This entry searches for the biaxial strain in the (010) plane at which Ti2NbN3 (Immm) has a density of 6.542 g/cm³, within 0.020 g/cm³. All runs use optB88-vdW in SIESTA 5.4.2. Runs are available only at -3, -2, -1 and 0 %.

Starting at 0 % gives 6.327 g/cm³.

So far the value is too low. The search moves to -2 % because stretching a crystal usually lowers its density. Result: 6.535 g/cm³. This meets the target of 6.542 g/cm³. No further runs.